### Adjusting the pressure to set the lattice parameter a of InI (Cmcm)

Using r2SCAN in GPAW 26.7.0, we seek the pressure for which the lattice parameter a of InI (Cmcm) comes to 4.636 Å, allowing a tolerance of 0.010 Å. Only the settings 0, 1.5, 3 and 6 GPa were available for the calculations, and any answer must be drawn from them.

A first calculation at 3 GPa gives 4.731 Å. The value so far was too high. Because pressure usually shortens the lattice parameters, the next run used 6 GPa, which gave 4.635 Å. After two runs, the setting 6 GPa gives 4.635 Å, which meets the target of 4.636 Å.